### InP3O9 (Cc): finding the biaxial strain in the (001) plane that gives a wanted volume per atom

At what biaxial strain in the (001) plane does the volume per atom of InP3O9 (Cc) reach 13.784 Å³, within 0.020 Å³? Calculations with PBE in VASP were used to find out. Calculations are available only at the following settings: -0.8, 0, +0.8 and +1.6 %.

The search begins at +0.8 %, which gives 14.066 Å³. The value so far is too high. Since stretching a crystal usually gives it more volume, the next setting to try is 0 %, which gives 13.922 Å³. A straight-line estimate through the last two runs lands at about −0.77 %. Since −0.8 % is the nearest available setting, that was run next, giving 13.777 Å³. This is within the tolerance of the target, so the search stops here after three runs.